Finding the pressure at which InCu3 (P-3m1) reaches a given lattice parameter c

The task is to determine the pressure that brings the lattice parameter c of InCu3 (P-3m1) to 8.192 Å, allowing a deviation of 0.007 Å. Each run is a PET-OMAD-S calculation in UPET. Consider only 0, 2, 4 and 6 GPa, since runs at any other setting are not possible here.

We begin at 0 GPa and obtain 8.293 Å.

The current result is too high. It is known that pressure usually shortens the lattice parameters. The search therefore moves to 4 GPa, which gives 8.187 Å. The value is accepted. In total, two runs were made.